At which pressure does the density of HfNb3Si4 (Pmmm) reach 7.90 g/cm³, within 0.04 g/cm³? Calculations with PET-MAD-S 1.6 in UPET answer this. Runs are possible only at 0, 4, 8, 12 and 16 GPa.

The first run, at 0 GPa, gives 7.29 g/cm³. So far the value is too low. It is known that pressure raises the density. This points to 8 GPa as the next setting. The result is 7.70 g/cm³.

Joined by a straight line, the last two runs reach the target at about 11.9 GPa. So the next run is at 12 GPa, the nearest setting available. It gives 7.88 g/cm³. This is within the tolerance. The search ends.